The aim is the pressure at which WMoSe3S (P2_1/m) has a lattice parameter a of 5.6500 Å (tolerance 0.0010 Å). Runs were done with rev-vdW-DF2 in VASP 6.6.1. The setting can only take the values 0, 0.5, 1 and 1.5 GPa.

The initial calculation at 0 GPa gives 5.6592 Å. The value so far is too high. Since pressure usually shortens the lattice parameters, the next setting to try is 0.5 GPa, which gives 5.6499 Å. That is within the tolerance of the target, so the search stops here after two runs.